This study searches 9 crystals that contain nickel for a density of 5.9 g/cm³ within 0.1 g/cm³. Each candidate is evaluated in turn with PBE as implemented in the unnamed code. The table below lists the previously known mean atomic mass of each candidate.

```
candidate           mean atomic mass (u)
Ni3Si (Cu3Au type)                 51.04
Ni3Cu2 (P-3m1)                     60.63
AlNi (P4/mmm)                      42.84
Al4Ni (P-6m2)                      33.32
TiNi (CsCl type)                   53.28
Al6Co5Ni (P4/mmm)                  42.94
NiGe3 (Cu3Au type)                 69.15
Ni3F (I4/mmm)                      48.77
LaNiI (P4/mmm)                    108.17
```

Earlier results for crystals that contain nickel indicate that those with a higher mean atomic mass mostly also have a higher density, and this trend guides the choice of candidates.

For the first candidate, Ni3Cu2, the calculated density is 8.9 g/cm³. As this exceeds the target, a crystal with a lower mean atomic mass is chosen next: AlNi, with 42.84 u, which gives 5.9 g/cm³. The target is reproduced within the tolerance, and this crystal is accordingly selected.